Among 8 crystals of two elements, one with a minimum direct gap of 0.62 eV, within 0.02 eV, was sought. Candidates were calculated one after another with optB88-vdW, using SIESTA 5.4.2. All crystals were taken in structures that had already been relaxed with PBE+D3(BJ).

The candidates are listed below with their known mean atomic mass.

```
candidate  structure  mean atomic mass (u)
V2O5          P2_1/m                 25.98
HfS3          P2_1/m                 68.67
BiI             C2/m                167.94
SnS2       CdI2 type                 60.94
GaS         P6_3/mmc                 50.89
SnO           Cmc2_1                 67.35
V2O5            Pmmn                 25.98
WSe2        P6_3/mmc                113.93
```

Earlier results for crystals of two elements showed that those with a higher mean atomic mass mostly had a smaller minimum direct gap, and this guided the choice of candidates. The calculation for SnS2, the starting candidate, gave 1.60 eV. Too high. The search moved to a higher mean atomic mass and chose BiI, at 167.94 u, which gave 0.62 eV. The result for BiI, 0.62 eV, met the target, so no further candidates were calculated.